## A target formation energy among crystals that contain bismuth

Our search covers 9 crystals that contain bismuth. The target is a formation energy of -1.4960 eV/atom with a tolerance of 0.0600 eV/atom. Each step is one calculation with PBEsol in GPAW.

The mean atomic mass is already known for every candidate. It is listed below.

| candidate | mean atomic mass (u) |
|---|---|
| Y4BiSbS3 (P-6m2) | 86.9 |
| GaInBi2 (P3m1) | 150.6 |
| Si2Bi2O7 (Fd-3m) | 53.3 |
| GeBi2Te3Se (Imm2) | 136.1 |
| Mn2NiCuBiSb (Pmm2) | 93.8 |
| In3Bi2Sb (Pmm2) | 147.4 |
| CsKAgBiI4Br2 (I-4m2) | 115.6 |
| AlRuBi2O6 (R-3) | 64.2 |
| Li2NbBiSe6 (P4/m) | 79.0 |

A trend from earlier results guides the choice. Among crystals that contain bismuth, those whose mean atomic mass is higher mostly have a formation energy that is higher. First in line is Mn2NiCuBiSb. The calculated formation energy is 0.1131 eV/atom. That is too high, so next we pick a crystal with a lower mean atomic mass: AlRuBi2O6, at 64.2 u. It gives -1.5346 eV/atom. The result lies within the tolerance, so we have found the crystal we wanted after two runs.